The question is at which pressure the density of FeBN2 (P-3m1) reaches 4.671 g/cm³. A tolerance of 0.030 g/cm³ is allowed. Calculations with LDA in CP2K 2026.2 answer it. We can run the calculation at 0, 2, 4 and 8 GPa, and at no other setting.

The search begins at 4 GPa. This gives 4.452 g/cm³. The value so far is too low. We know that pressure raises the density. The next setting is therefore 8 GPa. It gives 4.672 g/cm³. This is close enough. The search is complete after two runs.